Among 9 crystals that contain tin, the task is to find one with an effective electron mass of 0.43 mₑ, within 0.01 mₑ. Candidates were run with r2SCAN in VASP, one by one. Structures were relaxed with PBEsol first, and the properties were then calculated on those fixed structures with a different method. The table lists the band gap of the candidates, as obtained in earlier calculations.

| candidate | structure | band gap (eV) |
|---|---|---|
| SnSiO4 | I4_1md | 3.13 |
| SnPbSb2Cl2O4 | Amm2 | 2.03 |
| ZrSiSn2O8 | Cmm2 | 2.67 |
| Sr2HfSnO6 | P4/m | 4.25 |
| ZrHfSn2O8 | P422 | 3.56 |
| Sc2Sn2O7 | Fd-3m | 3.48 |
| SnSiO4 | I4_1/amd | 3.05 |
| BaHf2SnO6 | P4/mmm | 3.57 |
| HfZn4SnO8 | F-43m | 1.63 |

Among crystals that contain tin, a larger band gap has mostly gone with a larger effective electron mass in earlier results, and the search uses this.

A first calculation for HfZn4SnO8 yields an effective electron mass of 0.25 mₑ.

The value falls short, which points to a crystal with a larger band gap. Next is ZrSiSn2O8 (2.67 eV), giving 0.36 mₑ.

A linear estimate from the last two results points to a band gap near 3.33 eV. The closest remaining candidate is Sc2Sn2O7, at 3.48 eV, which yields 0.42 mₑ.

This crystal meets the target of 0.43 mₑ and is the one we wanted. The search took three runs.